Calculations with PBE in CP2K are used to identify which of 12 crystals of space group R-3m has an effective electron mass of 0.460 mₑ, within 0.010 mₑ. The candidates are treated one at a time.

The following table lists the minimum direct gap of the candidates, taken from earlier calculations.

<table>
<tr><th>candidate</th><th>minimum direct gap (eV)</th></tr>
<tr><td>Li4NCl</td><td>1.880</td></tr>
<tr><td>SnCN2</td><td>1.726</td></tr>
<tr><td>NaSbS2</td><td>1.166</td></tr>
<tr><td>BaMgS2</td><td>2.558</td></tr>
<tr><td>LiCuCl2</td><td>1.512</td></tr>
<tr><td>KInS2</td><td>1.966</td></tr>
<tr><td>Cs2HF</td><td>3.321</td></tr>
<tr><td>Cs2ZrZn3F12</td><td>3.833</td></tr>
<tr><td>BaSrF4</td><td>6.488</td></tr>
<tr><td>Mg6ZnS7</td><td>2.154</td></tr>
<tr><td>Li6BiSb</td><td>1.160</td></tr>
<tr><td>Li6AgBiO6</td><td>0.553</td></tr>
</table>

The choice is guided by earlier results for crystals of space group R-3m, in which those with a larger minimum direct gap mostly also have a larger effective electron mass. For Li6BiSb, the first candidate, the calculated effective electron mass is 0.331 mₑ. This is too low, so a crystal with a larger minimum direct gap is taken next: Mg6ZnS7, whose minimum direct gap is 2.154 eV. It gives 0.387 mₑ. A straight line through the last two results puts the target at a minimum direct gap of about 3.450 eV. Of the remaining candidates, Cs2HF comes nearest (3.321 eV), and it gives 0.908 mₑ. A straight line through the last two results puts the target at a minimum direct gap of about 2.318 eV. BaMgS2 comes nearest among those left, at 2.558 eV. It gives 0.455 mₑ. This crystal is therefore the one sought, and the search ends.